At which pressure would the volume per atom of Li5BiO (F-43m) come to 15.94 Å³, within 0.20 Å³? This was determined by PBEsol calculations in ABINIT. Calculations could be carried out only at 0, 2, 4 and 8 GPa.

At 0 GPa, the first run gave 17.12 Å³.

The current value was too high, and pressure lowers the volume per atom. Accordingly, 2 GPa was chosen as the next setting. Its run gave 15.90 Å³. With the result within the tolerance around the target of 15.94 Å³, the search was complete after two runs.